This section finds the pressure at which the mean nearest-neighbour distance of Cs4Ge3S3 (Fmm2) comes to 2.800 Å, within 0.003 Å, using calculations with CHGNet 0.3.0 in the chgnet package. Calculations are available only at 0, 0.5, 1 and 1.5 GPa.

The first run, at 1.5 GPa, gives 2.786 Å. So far the value is too low. It is known that pressure usually brings the atoms closer together, and this points to 0.5 GPa as the next setting. The calculation there gives 2.825 Å. The last two runs, joined by a straight line, point to about 1.14 GPa. The nearest setting on offer is 1 GPa. It gives 2.800 Å. The result is within the tolerance, and with that the search is complete after three runs.